### Determination of the biaxial strain in the (001) plane yielding a specified maximum zone-centre phonon frequency without LO shift for BaZrO3 (cubic perovskite)

A maximum zone-centre phonon frequency without LO shift of 495.64 cm⁻¹, within 1.00 cm⁻¹, was sought for BaZrO3 (cubic perovskite) by varying the biaxial strain in the (001) plane. All runs were performed with MACE-MPA-0 in MACE 0.3.16. Results can be obtained at 0, +1.5, +3 and +4.5 %, and at no other settings.

At 0 %, the first calculation yielded 477.43 cm⁻¹. Since the first run, at the outermost setting, gave too low a value, only one direction was left open. Accordingly, +1.5 % was examined next, and 487.01 cm⁻¹ was obtained. A straight line through the last two runs reaches the target at about +2.9 %. The nearest available setting, +3 %, gave 495.93 cm⁻¹. As this falls within the tolerance, no further settings were examined.